This problem asks for the strain along [100] under uniaxial stress that brings the volume per atom of CsHSO4 (P2_1/c) to 16.027 Å³, within 0.010 Å³. Each run is a PBEsol calculation in Quantum ESPRESSO. A run may be performed at each of the settings -2.4, -1.6, -0.8 and 0 %, but at no other setting.

The search begins at 0 %, where the result is 16.240 Å³. With the value too high, the choice of the next setting follows from physics: stretching a crystal usually gives it more volume. The run at -1.6 % gives 16.100 Å³. Drawing a straight line through the last two points puts the target near -2.43 %. The next run is therefore made at -2.4 %, the nearest available setting, and gives 16.026 Å³. The result agrees with the target of 16.027 Å³ within the tolerance, so the search is complete after three runs.